Setting the volume per atom of Ge3Sn3N8 (R3) by biaxial strain in the (0001) plane

Calculations with PET-OMat-S in UPET determine at which biaxial strain in the (0001) plane the volume per atom of Ge3Sn3N8 (R3) reaches 13.43 Å³, to within 0.02 Å³. Calculations are available only at -2.4, -1.6, -0.8 and 0 %.

A first calculation at 0 % returns 13.58 Å³.

It is known that stretching a crystal usually gives it more volume. The value so far is too high, so the search continues with −1.6 %, which yields 13.26 Å³.

Drawing a straight line through the last two points puts the target near −0.75 %. At −0.8 %, the nearest available setting, the value is 13.42 Å³.

This is within the tolerance, so the search ends.

The table gives every run from this text, in order of execution.

```
strain (%)  volume per atom (Å³)
0                          13.58
−1.6                       13.26
−0.8                       13.42
```